We look for the strain along [001] under uniaxial stress that brings the minimum direct gap of ZrO2 (P2_1/c) to 4.21 eV, within 0.02 eV, using r2SCAN calculations in VASP. We can compute the crystal only at -4.5, -3, -1.5 and 0 %.

At 0 %, the calculation returns 4.17 eV. The search starts at an extreme setting, and the value there is too low. That leaves only one direction to go. Setting -3 % comes next and yields 4.34 eV. Since the runs at -3 % and 0 % bracket the target, the next one goes to -1.5 %, which yields 4.22 eV. The value of 4.22 eV at -1.5 % meets the target, so we stop here, after three runs. If we interpolate between the runs, the setting for exactly 4.21 eV is about -1.20 %.